# A wanted electron affinity and where to find it among films with (11-20) faces

Our task is to find, among 13 films with (11-20) faces, a crystal with an electron affinity of 2.411 eV, within 0.100 eV. Each candidate is calculated in turn with PBEsol, using Quantum ESPRESSO. The table below gives the band gap of every candidate, taken from earlier calculations.

```
candidate          crystal structure                    film  band gap (eV)
InN(11-20)                  wurtzite                   5.3 Å            0.4
AlInO3(11-20)                    R3m                   9.7 Å            1.4
NaAlO2(11-20)                   R-3m                   4.3 Å            2.3
Y2ScAlO6(11-20)                  R-3                  10.9 Å            3.8
ZnCdSeS(11-20)                  P3m1                   6.1 Å            2.1
ScAlN2(11-20)                      –  8 Å, Al at the surface            0.6
HgCdTe2(11-20)                   R3m                   6.9 Å            1.0
AlGaInP3(11-20)                 P3m1                   5.9 Å            0.5
AlGaAsN(11-20)                   R3m                   7.0 Å            0.8
ZnSiN2(11-20)                    R3m                   4.6 Å            1.1
GaIn4As3P2(11-20)                R3m                   4.2 Å            1.6
ZrCu2WO6(11-20)                  R-3                   7.8 Å            1.0
ZnHgO2(11-20)                   P3m1                  10.0 Å            0.7
```

Since earlier results for films with (11-20) faces mostly pair a larger band gap with a smaller electron affinity, we can use the band gap to steer the search among these candidates.

The search opens with HgCdTe2(11-20), whose calculated electron affinity is 4.027 eV. This is too high, so a crystal with a larger band gap is chosen next: NaAlO2(11-20), with a band gap of 2.3 eV. It gives 2.423 eV. With this result inside the tolerance, we have found the crystal we were looking for.